The question is at which strain along [111] under uniaxial stress the volume per atom of ZnGa2O4 (spinel) reaches 10.47 Å³, within 0.01 Å³. I answered it with PBEsol calculations in VASP. Keep in mind that runs are only possible at 0, +1.2, +2.4 and +3.6 %, so the answer has to be one of those settings.

The first run, at 0 %, gives 10.40 Å³.

As the value is too low and stretching a crystal usually gives it more volume, the search shifts to +1.2 %. That run gave 10.47 Å³. That's within the tolerance, so the search is done.